**Mean nearest-neighbour distance of ZnS (P6_3mc) as a function of shear strain between [11-20] and [1-100]**

At which shear strain between [11-20] and [1-100] does the mean nearest-neighbour distance of ZnS (P6_3mc) come to 2.3336 Å, within 0.0005 Å? I used Stillinger-Weber calculations in LAMMPS to find out. The answer has to come from runs at 0, +1.5, +3 and +4.5 %, as I cannot run at any other setting.

My first run was at 0 %, and the result is 2.3408 Å. The first run was at an extreme setting and gave a value that was too high. Only settings on one side of it remain, so I continued with +3 %, which gives 2.3336 Å. The result meets the target of 2.3336 Å within the tolerance, so the search ends after two runs.